### A screen of crystals that contain sulfur by volume per atom

To find which of 14 crystals that contain sulfur reached a volume per atom of 24.19 Å³, within 0.40 Å³, candidates were calculated singly with Stillinger-Weber in LAMMPS 22 Jul 2025.

The known mean atomic mass of the candidates is shown in the following table.

```
candidate	mean atomic mass (u)
Zn5Cd2Te6S (R3m)	96.4
Cd4TeSeS2 (Cm)	90.0
Zn2HgS3 (P6_3mc)	71.3
Zn2HgS3 (Imm2)	71.3
Hg4TeSe2S (P3m1)	140.0
Cd3Te2S (Cm)	104.1
Zn2Cd4Se3S3 (Pc)	76.1
Cd2Hg2SeS3 (Pmm2)	100.1
Cd3HgTeS3 (Cm)	95.2
ZnCd5Se4S2 (R3)	84.0
Hg4SeS3 (P-43m)	122.2
Cd2Hg6Te6SeS (R3m)	144.1
ZnHg2SeS2 (I-4m2)	101.6
Cd6Se5S (Cm)	91.8
```

Previous calculations on crystals that contain sulfur had shown a tendency for the volume per atom to be larger when the mean atomic mass was higher. That tendency guided which candidate came next.

The first candidate was Zn2HgS3 (Imm2), with a volume per atom of 21.43 Å³. The result fell short, so a crystal with a higher mean atomic mass came next. Cd6Se5S, at 91.8 u, gave 27.19 Å³. The last two points, on a straight line, placed the target at a mean atomic mass of about 81.1 u. Among those left, ZnCd5Se4S2 with 84.0 u came closest. Its result was 25.83 Å³. A straight line through the last two results put the target at a mean atomic mass of about 74.6 u. Of the remaining candidates, Zn2Cd4Se3S3 came nearest, with 76.1 u, and it gave 24.45 Å³. With that result, the search had found its crystal after four runs.